This section seeks the strain along [100] under uniaxial stress for which ZrTi3O8 (Pm) attains a uniaxial stress of 0.9 GPa, allowing a deviation of 0.1 GPa. The uniaxial stress is calculated with PBEsol using Quantum ESPRESSO. Runs were possible at -2, -1, +1 and +2 % only, and the discussion below is confined to these settings.

The first calculation, at -1 %, gives -0.4 GPa. At +1 %, the calculation gives 0.4 GPa. This setting was selected because the preceding value was too low and because more stretching needs more tensile stress. The straight line defined by the last two results crosses the target at roughly +2.2 %. The run at +2 %, the nearest setting, gives 0.9 GPa. The deviation from the target is within the tolerance. The search is accordingly complete after three runs.